The strain along [0001] under uniaxial stress is sought at which GeC (R-3m) has a density of 5.681 g/cm³ (tolerance 0.009 g/cm³). Runs are done with PBEsol in Quantum ESPRESSO. The search is confined to -1.2, 0, +1.2 and +2.4 %, since runs are possible at these settings only.

Run 1 at -1.2 %: 5.798 g/cm³.

The result so far is too high, and stretching a crystal usually lowers its density. On that basis the search continues with 0 %, which returns 5.740 g/cm³.

A straight line through the two latest points meets the target near +1.2 %, so +1.2 % is chosen. Result: 5.682 g/cm³.

This agrees with the target within tolerance, which ends the search.